At which share of Zn replaced by Cd does the lattice parameter c of Mg3ZnO4 (R-3m) reach 30.33 Å, within 0.06 Å? We answer this with a series of MACE-MPA-0 calculations in MACE. Because the runs could be performed only at 0, 33.3, 66.7 and 100 %, the search for the wanted value is restricted to these settings.

At 0 %, the initial run gives 29.58 Å. With the first run at a limit of the range and its value too low, the search could move in one direction only. It turned next to 33.3 %, and the result was 29.94 Å. Drawing a straight line through the last two results places the target near 69 %. The run at 66.7 %, the nearest possible setting, gives 30.35 Å. That is close enough to the target of 30.33 Å, and the search is complete after three runs.